Change in volume per atom across point defects in crystals that contain molybdenum: locating a wanted value

Which of 12 point defects in crystals that contain molybdenum has a change in volume per atom of -0.28 %, within 0.07 %? We answer this by calculating the change in volume per atom with PET-OMat-S+D3(BJ) in UPET, one candidate after the other.

The following table gives the distance to the site's neighbours for each candidate, as obtained in earlier calculations.

| candidate | crystal structure | defect | mean distance to neighbours (Å) |
|---|---|---|---|
| Mo2TeSe2S | P3m1 | 12.5% As | 2.553 |
| W3MoTe2Se6 | Pmm2 | As-doped, cell of 24 atoms | 2.569 |
| WMoSe4 | P-3m1 | Br-doped, cell of 36 atoms | 2.613 |
| MoSe2 | P6_3/mmc | W-doped, −3% biaxial strain in the (0001) plane, cell of 24 atoms | 2.514 |
| WMo3Se6S2 | Cm | Cr-doped, cell of 24 atoms | 2.403 |
| W3MoSe5S3 | P3m1 | P-doped, cell of 36 atoms | 2.434 |
| CsMo3S3 | P6_3/m | Ru-doped, cell of 28 atoms | 2.598 |
| W3MoS8 | Pmm2 | Fe-doped, cell of 24 atoms | 2.320 |
| W2Mo2Se5S3 | P3m1 | Sb-doped, cell of 36 atoms | 2.738 |
| WMoTeSe3 | P3m1 | P-doped, cell of 24 atoms | 2.448 |
| Mo2TeSe3 | P3m1 | V-doped, cell of 24 atoms | 2.574 |
| W3MoSe3S5 | Cm | 10% P | 2.450 |

The search is guided by a trend seen in earlier results for point defects in crystals that contain molybdenum. Those with a larger distance to the site's neighbours mostly also have a larger change in volume per atom.

First up is P-doped WMoTeSe3, with a result of -1.72 %. The target lies above this result, so the search continues with Br-doped WMoSe4, which has a larger distance to the site's neighbours of 2.613 Å. It yields 0.30 %. From a straight line through the last two points, the target should lie near a distance to the site's neighbours of 2.566 Å. Among the remaining candidates, As-doped W3MoTe2Se6 (2.569 Å) is closest, and it yields -0.40 %. Fitting a straight line to the last two results places the target at a distance to the site's neighbours of about 2.577 Å. V-doped Mo2TeSe3, at 2.574 Å, is the closest of those left, and its result is -0.39 %. Since the value is too low, we pick Ru-doped CsMo3S3, whose distance to the site's neighbours is larger at 2.598 Å. The calculation gives -0.34 %. That settles it after five runs: this crystal is the one we were looking for.